Using WC in SIESTA 5.4.2, we calculate the effective electron mass of 9 crystals of space group Pm one by one until we find a value within 0.020 mₑ of 0.097 mₑ.

Previous calculations provide the band gap for every candidate:

| candidate | band gap (eV) |
|---|---|
| BaPbC2S2N2Cl2 | 2.675 |
| Zr2SnPb3O9 | 2.439 |
| Si3Ge3N8 | 3.116 |
| Cd4TeSeS2 | 0.418 |
| ZnCd3Se2S2 | 0.884 |
| MgZn2CdTe3Se | 1.015 |
| Mg2GeSn5O8 | 0.711 |
| ZrHfGe2O8 | 2.995 |
| Mg2Zn5CdO8 | 1.015 |

We rely on a trend seen earlier for crystals of space group Pm: where the band gap is larger, the effective electron mass is mostly larger as well. This helps decide which candidate comes next. The calculation for Mg2Zn5CdO8, our first candidate, returns 0.184 mₑ. To bring the value down toward the target, we try a smaller band gap. ZnCd3Se2S2, at 0.884 eV, gives 0.091 mₑ. That result is within the tolerance, so this crystal is the one sought.